At which pressure does the band gap of MgPbTeSe (P3m1) come to 0.853 eV, within 0.020 eV? This is determined here with PBEsol calculations carried out in Quantum ESPRESSO. The calculations are possible at the settings 0, 1.5, 3 and 4.5 GPa and at no others.

The first calculation, at 0 GPa, gives 0.929 eV. With the first run at an extreme setting and its value too high, all remaining choices lay on one side. Of these, 1.5 GPa was taken next. Its result was 0.809 eV. The closest result is that of 1.5 GPa, with 0.809 eV. It belongs to one of the two neighbouring settings 0 GPa and 1.5 GPa, whose results enclose the target of 0.853 eV without either falling within the tolerance. A straight line between them reaches the target at about 1.0 GPa.